This entry records the search for a crystal, among 12 crystals of space group R3m, with a band gap of 2.133 eV, within 0.300 eV. The band gap is calculated with G0W0@PBE in VASP, one candidate at a time. The structural parameters on which these values rest were obtained in an earlier relaxation with PBEsol. The values of the mean atomic mass, known beforehand for all candidates, are given in the table below.

```
candidate   mean atomic mass (u)
SrZrO3                      45.4
Ge2TeS                      76.2
GeSiC2                      31.2
ScZnGaO4                    34.9
Zr2AuIrSn2                 134.8
Ga2O3                       37.5
Ga3InP4                     56.0
NaCNO                       16.3
KHO                         18.7
GaBP2                       35.6
RbClO3                      33.8
BaSrTi2O6                   41.7
```

Among crystals of space group R3m, earlier results indicate that a higher mean atomic mass mostly goes with a smaller band gap. The choice of candidates follows this trend.

KHO is taken as the starting candidate, and its band gap is found to be 6.349 eV. With the value too high, Ge2TeS is chosen next for its higher mean atomic mass of 76.2 u. The calculation returns 0.315 eV. The straight line defined by the last two results meets the target at a mean atomic mass of approximately 58.9 u. The next calculation is therefore for Ga3InP4, whose mean atomic mass of 56.0 u is the closest available, and it gives 1.913 eV. This lies within the tolerance around the target of 2.133 eV, so this crystal is the one sought. The search required three runs.